### Minimum direct gap of Si2N2O (Cmc2_1) as a function of biaxial strain in the (001) plane

For Si2N2O (Cmc2_1), we look for the biaxial strain in the (001) plane that brings the minimum direct gap to 5.649 eV, to within 0.030 eV, using PBEsol calculations in VASP. The available settings are limited to -4.5, -3, -1.5 and 0 %.

The search opens with a run at 0 %. The result is 4.936 eV. Run one used an extreme setting, and its value was too low. That leaves settings on one side only, and -3 % comes next, giving 5.402 eV. Drawing a straight line through the last two results puts the target near -4.6 %. We run the nearest available setting, -4.5 %, and get 5.633 eV. That falls within tolerance, which finishes the search in three runs.